**Finding the right biaxial strain in the (11-20) plane for the volume per atom of MoP (WC type)**

Our aim was to tune the biaxial strain in the (11-20) plane until the volume per atom of MoP (WC type) came within 0.04 Å³ of 14.04 Å³. All runs were done in the unnamed code with r2SCAN+D3(BJ). The calculations could be done at -2, -1, 0, +1 and +2 % only.

The first run, at 0 %, gives 14.20 Å³. So far the value is too high. We know that stretching a crystal usually gives it more volume, so the next step was -1 %, which gave 14.03 Å³. That lies within the tolerance of the target, so no more runs are needed. To hit 14.04 Å³ exactly, interpolation between the runs suggests a setting of about -0.94 %.